Tuning the mean nearest-neighbour distance of CoNi2Cu2 (R3m) by biaxial strain in the (0001) plane

Calculations with EAM in LAMMPS 22 Jul 2025 were used to locate the biaxial strain in the (0001) plane at which the mean nearest-neighbour distance of CoNi2Cu2 (R3m) came to 2.477 Å, within 0.001 Å. Only the settings -1.5, -1, -0.5 and 0 % were available for the calculations.

We started at 0 % and obtained 2.503 Å.

The next step followed from the fact that stretching a crystal usually moves its atoms apart. Given that the value so far was too high, -0.5 % was evaluated and produced 2.496 Å.

Drawing a straight line through the last two points gave an estimate of about -1.86 %. The nearest available setting was -1.5 %, which gave 2.476 Å.

This value fell within the tolerance, so the search was concluded after three runs.